## Lattice parameter c of SnPb4S5 (I4/mmm) as a function of pressure

This run series determines the pressure at which the lattice parameter c of SnPb4S5 (I4/mmm) reaches 29.5243 Å, within 0.0600 Å. Each run is a SevenNet-0 calculation in SevenNet. Calculations are restricted to the settings 0, 2, 4 and 8 GPa.

At 0 GPa, the first run gives 29.9014 Å.
The value so far is too high. Since pressure usually shortens the lattice parameters, the next setting is taken from the side this points to. That setting is 4 GPa. It gives 29.2002 Å.
The last two results define a straight line. This line meets the target at about 2.2 GPa. The next run uses the nearest setting, 2 GPa, and gives 29.5211 Å.
The result matches the target of 29.5243 Å within the tolerance. No further runs are needed.

Each run of the workflow has one row in the table below. The rows keep the order of the runs.

| pressure (GPa) | c (Å) |
|---|---|
| 0 | 29.9014 |
| 4 | 29.2002 |
| 2 | 29.5211 |